Among 13 crystals of space group Fddd, we searched for one with a minimum direct gap of 1.3 eV, within 0.1 eV, calculating the minimum direct gap with r2SCAN in VASP 6.6.1 for one candidate at a time. Values of the formation energy from earlier calculations were available for all candidates and are given below.

```json
[
  {"candidate": "BiOF", "formation energy (eV/atom)": -1.935},
  {"candidate": "Rb2Pd3Se4", "formation energy (eV/atom)": -0.838},
  {"candidate": "Rb2LiVS4", "formation energy (eV/atom)": -1.400},
  {"candidate": "SnO2", "formation energy (eV/atom)": -1.389},
  {"candidate": "K2LiVS4", "formation energy (eV/atom)": -1.380},
  {"candidate": "Rb2TaAgS4", "formation energy (eV/atom)": -1.238},
  {"candidate": "Ag2SO4", "formation energy (eV/atom)": -1.022},
  {"candidate": "Al2Ru", "formation energy (eV/atom)": -0.780},
  {"candidate": "Cs2TaAgS4", "formation energy (eV/atom)": -1.277},
  {"candidate": "Ga2Ru", "formation energy (eV/atom)": -0.443},
  {"candidate": "Cs2LiVS4", "formation energy (eV/atom)": -1.434},
  {"candidate": "K2NbAgS4", "formation energy (eV/atom)": -1.192},
  {"candidate": "K2TaAgS4", "formation energy (eV/atom)": -1.211}
]
```

The selection relied on a trend observed earlier for crystals of space group Fddd: where the formation energy was higher, the minimum direct gap was mostly smaller.

The calculation for K2NbAgS4, the first candidate, yielded 2.4 eV. This result was too high, so a crystal with a higher formation energy was taken next: Al2Ru, with -0.780 eV/atom, gave 1.3 eV. This value fell within the tolerance, so the crystal was accepted and the search was concluded.